The strain along [010] under uniaxial stress is varied for KZr2BiO6 (Pmm2). The aim is a band gap of 3.201 eV, with a tolerance of 0.007 eV. GPAW 26.7.0 computes each run with PBE. Only the following settings can be computed: 0, +1.2, +2.4 and +3.6 %.

The first run is at +1.2 %. It gives 3.247 eV. This is too high. One run does not show which way to go. A second run at 0 % gives 3.300 eV. A straight line through the last two runs reaches the target at about +2.2 %. The nearest available setting is +2.4 %. It gives 3.199 eV. That lies within the tolerance. The search took three runs.